Reaching a target uniaxial stress in Co2RuO4 (Imma) by varying the strain along [010] under uniaxial stress

The task is to find the strain along [010] under uniaxial stress that brings the uniaxial stress of Co2RuO4 (Imma) to 1.01 GPa, within 0.20 GPa. Each run is a CHGNet 0.3.0 calculation in the chgnet package. Runs are available only at -2, -1, +1 and +2 %.

The search starts at -2 %, which gives -1.74 GPa. At this point the value is too low. A known fact helps here: more stretching needs more tensile stress. It points the search toward +1 %. The value for +1 % is 0.93 GPa. This falls within the tolerance. No further runs are needed.